**Finding a crystal with a chosen Debye temperature among crystals of space group Pm**

This search goes through 12 crystals of space group Pm to find one with a Debye temperature of 427 K within 10 K. The calculations use PET-OMat-S in UPET 0.3.1, one crystal at a time. The mean atomic mass of each candidate is already known and is listed in the following table.

| candidate | mean atomic mass (u) |
|---|---|
| Ti2Co3PtSi2 | 65.5 |
| ZrWO5 | 50.7 |
| AlGa2BiP4 | 62.4 |
| TiNiWMoGe8 | 80.6 |
| Sb2Te2Se | 115.5 |
| Co2Pd2SiGe | 71.9 |
| Ti4Ni4Si3Ge | 48.6 |
| HfNi2PtSi4 | 75.4 |
| TiV3Co4Si4 | 45.7 |
| Si3Sn3N8 | 39.5 |
| ZrV3Si4 | 44.5 |
| HfNiIr2Si4 | 91.7 |

The choice of candidates is guided by earlier results for crystals of space group Pm, in which a higher mean atomic mass mostly came with a lower Debye temperature.

For ZrV3Si4, the first crystal calculated, the result is 556 K.

Since the value is too high, the next candidate is Ti2Co3PtSi2, with a higher mean atomic mass of 65.5 u. Its result is 313 K.

A straight line through the last two results places the target at a mean atomic mass of about 55.6 u. The closest remaining candidate is ZrWO5 (50.7 u), which gives 425 K.

The search ends with ZrWO5, whose result of 425 K meets the target after three runs.